Protocol: setting the electronic permittivity of ScInN2 (R-3m) through the share of In replaced by Ga

For ScInN2 (R-3m), the share of In replaced by Ga is to be found at which the electronic permittivity comes to 9.08 ± 0.01. Each setting is calculated with PBEsol in the unnamed plane-wave code. We can perform runs at 0, 33.3, 66.7 and 100 %, but at no other settings.

The first run, at 0 %, gives 9.12. The value obtained at the extreme setting used first is too high. This leaves only the settings on one side to be examined, beginning with 33.3 %, for which the calculation gives 9.11. The change was in the right sense but too small. A run further along, at 66.7 %, returns 9.07. With this the target of 9.08 is met within the tolerance, and the search is complete. Between the runs, an interpolation places the exact value of 9.08 near 58.4 %.